**SnO2 (rutile): adjusting strain along [100] under uniaxial stress to reach a prescribed density**

Calculations with rigid-ion Morse, performed in LAMMPS, are used to determine the strain along [100] under uniaxial stress at which the density of SnO2 (rutile) equals 6.990 g/cm³ to within 0.004 g/cm³. Calculations are available only at the following settings: -2, -1, 0, +1 and +2 %.

The initial setting is 0 %. This gives 6.971 g/cm³.

The result up to this point is too low. Given that stretching a crystal usually lowers its density, the setting -1 % is examined next. It gives 6.992 g/cm³.

This agrees with the target of 6.990 g/cm³ within the tolerance, and the search ends after two runs.

Interpolated between the runs, the setting that gives exactly 6.990 g/cm³ lies near -0.90 %.